This search uses SevenNet-l3i5 in SevenNet to find out at which share of As replaced by Sb the formation energy of In3As2P (Pmm2) comes to -0.166 eV/atom, within 0.005 eV/atom. For this, the options are 0, 25, 50, 75 and 100 %, with nothing outside that list.

The search opens with a run at 100 %. The result is -0.145 eV/atom. Run one used an extreme setting, and its value was too high. That leaves settings on one side only, and 50 % comes next, giving -0.194 eV/atom. A linear estimate from the last two runs points to about 79 %. The closest setting we can use is 75 %, and it gives -0.164 eV/atom. That falls within tolerance, which finishes the search in three runs.